A crystal of specified maximum zone-centre phonon frequency without LO shift from crystals that contain barium

PBEsol calculations in VASP, one candidate at a time, seek a maximum zone-centre phonon frequency without LO shift of 782.80 cm⁻¹ (within 30.00 cm⁻¹) among 9 crystals that contain barium.

The bulk modulus of each candidate is known from earlier calculations:

```
candidate,structure,bulk modulus (GPa)
KBa2BrO6,Fm-3m,87.38
BaNa2BrN,P4/mmm,30.28
Ba2ScNbO6,Fm-3m,160.50
BaAl2C2,P-3m1,111.20
BaWO4,I4_1/a,63.10
BaAuAs,P6_3/mmc,59.74
Ba3Hf2PbO9,P4/mmm,154.98
BaLa2ZrO6,P2_1/c,92.89
BaTe,rock salt,32.10
```

In earlier results for crystals that contain barium, the maximum zone-centre phonon frequency without LO shift is mostly higher where the bulk modulus is higher. Candidates are chosen accordingly.

First candidate: BaTe, giving 95.74 cm⁻¹.

The result is too low, so Ba2ScNbO6 follows, with a higher bulk modulus of 160.50 GPa. It yields 793.46 cm⁻¹.

The value falls inside the tolerance, so the search stops with this crystal.